Search over share of Al replaced by Ga for a target Poisson's ratio of AlAgS2 (P3m1)

The aim was to find the share of Al replaced by Ga at which the Poisson's ratio of AlAgS2 (P3m1) reached 0.3591, within 0.0020. Each run was a PBEsol calculation in GPAW. The settings open to the runs were limited to 0, 33.3, 66.7 and 100 %.

The first run, at 0 %, gave 0.3222.
The value from the first run, made at the edge of the available settings, was too low. This left settings on one side only. 33.3 % came next and gave 0.3297.
Still short of the target, the search went further in the same direction, to 66.7 %. The value there was 0.3423.
Continuing the same way, the next run was made at 100 %, giving 0.3594.
That value was close enough to 0.3591, and the search stopped there, having taken four runs.
Exactly 0.3591 would have been reached at about 99.4 %, interpolating between the runs.